**Which of the crystals that contain copper has the target band gap?**

This search covers 14 crystals that contain copper. The goal is a band gap of 2.36 eV within 0.07 eV, and we calculate candidates one at a time using r2SCANh in VASP 6.6.1. The crystal structures used here had been relaxed beforehand with PBE. We already have the mean atomic mass for all candidates, as listed below.

| candidate | structure | mean atomic mass (u) |
|---|---|---|
| AlCuO2 | P6_3/mmc | 30.6 |
| CeCuSnH | P-3m1 | 80.8 |
| LaCuSeO | P4/nmm | 74.4 |
| KCuTe2H2 | Pm | 60.0 |
| CuCl | wurtzite | 49.5 |
| Cu2O | Pn-3m | 47.7 |
| CuAgCl2 | R3m | 60.6 |
| TiCu4S4 | I-42m | 47.8 |
| Li2TiCu2S4 | I-42m | 35.2 |
| ScCuS2 | P3m1 | 43.2 |
| CuScO2 | P6_3/mmc | 35.1 |
| InCuO2 | P6_3/mmc | 52.6 |
| GaCuO2 | P6_3/mmc | 41.3 |
| Li2TiCu2S4 | Cm | 35.2 |

Among crystals that contain copper, a higher mean atomic mass has mostly gone with a smaller band gap in earlier results. We use that to guide the choice.

The first candidate is CuScO2, and its band gap comes out as 3.40 eV. Being too high, this points towards a higher mean atomic mass. The candidate KCuTe2H2, with a mean atomic mass of 60.0 u, gives 1.83 eV. Following a straight line through the two latest results, we aim for a mean atomic mass of about 51.6 u. That points to InCuO2 (52.6 u), which gives 1.28 eV. The result for InCuO2 moved away from the target, against the rule of thumb, so the mean atomic mass is clearly not all that counts. We carry on with the search. We fell short, so next comes Li2TiCu2S4 (I-42m), whose mean atomic mass of 35.2 u is lower. Its result is 2.37 eV. That matches the target of 2.36 eV, and the search ends after four runs.